## Longitudinal speed of sound across crystals that contain tantalum: a targeted search

Aim: to find which of 14 crystals that contain tantalum has a longitudinal speed of sound of 6.91 km/s, within 0.09 km/s. The longitudinal speed of sound is calculated with MACE-MPA-0 in MACE 0.3.16, one candidate at a time. Already available for all candidates is the mean atomic mass, tabulated below.

| candidate | mean atomic mass (u) |
|---|---|
| Ta3Nb4C7 (C2/m) | 71 |
| TaW2B6 (R-3m) | 68 |
| NaTa2BiO6 (Fm-3m) | 69 |
| TiTaWN3 (P-6) | 76 |
| Ti2TaRuO8 (Immm) | 42 |
| TaIrO4 (Pmn2_1) | 73 |
| TaPtIrW (Pmm2) | 188 |
| TaMo5N6 (P3m1) | 62 |
| Ta5NbSb2 (P-4m2) | 155 |
| Y6TaNbO14 (C2/m) | 47 |
| Ta4Nb2C3 (Cm) | 105 |
| TaSbO4 (Cmmm) | 61 |
| TaWMo2C4 (P3m1) | 76 |
| TaPt7Si8 (Pm) | 111 |

For crystals that contain tantalum, previous results show that the longitudinal speed of sound is mostly lower where the mean atomic mass is higher. The next candidate is chosen with this in mind. First to be calculated is TaW2B6, with 5.80 km/s. Below target. Next: Ti2TaRuO8, lower mean atomic mass (42 u). Result: 7.17 km/s. On a linear estimate the target corresponds to a mean atomic mass of about 47 u. Among those left, Y6TaNbO14 lies closest with 47 u. Its result is 6.89 km/s. This crystal meets the target of 6.91 km/s, which concludes the search after three runs.